Finding the biaxial strain in the (001) plane that gives GeSnO2 (P4/nmm) the wanted band gap

Task: find the biaxial strain in the (001) plane at which the band gap of GeSnO2 (P4/nmm) reaches 0.90 eV, within 0.02 eV. Each trial is a rev-vdW-DF2 calculation in VASP 6.6.1. You may choose from -1.5, -0.75, 0, +0.75 and +1.5 %, and no other settings are possible.

At +0.75 %, the first run gives 1.00 eV.

Next, to find out which way to move from a value that is too high, we run at 0 %: 0.91 eV. Since this is within the tolerance, no further runs are needed. In total the search took two runs.